## Searching crystals of space group I4mm for a target density of states near the Fermi level

Which of 11 crystals of space group I4mm has a density of states near the Fermi level of 0.502 states/eV per atom, within 0.020 states/eV per atom? The density of states near the Fermi level is determined for one candidate at a time with CP2K using PBEsol. All crystals were first relaxed at the PBE level, and these structures were then used throughout.

The following table records the mean atomic mass, already known for every candidate.

```
candidate,mean atomic mass (u)
CoCuPt,105.85
Al2NiAgRu,64.32
Al2NiCuRu,55.45
Al2NiPtRu,81.76
Al2NiIrRu,81.19
NiPdRuSi6,48.30
CoPtRuSi6,58.18
TaNbW3,165.08
TiCoRuSi6,41.82
CoIrRuSi6,57.86
CoPdRuSi6,48.33
```

Among crystals of space group I4mm, earlier results indicate that a higher mean atomic mass mostly goes together with a higher density of states near the Fermi level, which served as a guide in selecting the next candidate. The search starts with Al2NiIrRu, for which the calculation gives 0.974 states/eV per atom. Too high a result leads next to TiCoRuSi6, whose mean atomic mass of 41.82 u is lower, and the calculation gives 0.442 states/eV per atom. The linear estimate points to a mean atomic mass of about 46.26 u, and among the crystals still available NiPdRuSi6, at 48.30 u, lies closest. It gives 0.267 states/eV per atom. That NiPdRuSi6 moves the result away from the target shows the limits of the rule of thumb, since the mean atomic mass is not all that counts. As the result falls short of the target, the search turns to a crystal with a higher mean atomic mass, namely Al2NiAgRu (64.32 u), and obtains 0.509 states/eV per atom. As this result meets the target within the tolerance, this crystal is the one being looked for, and the search was complete after four runs.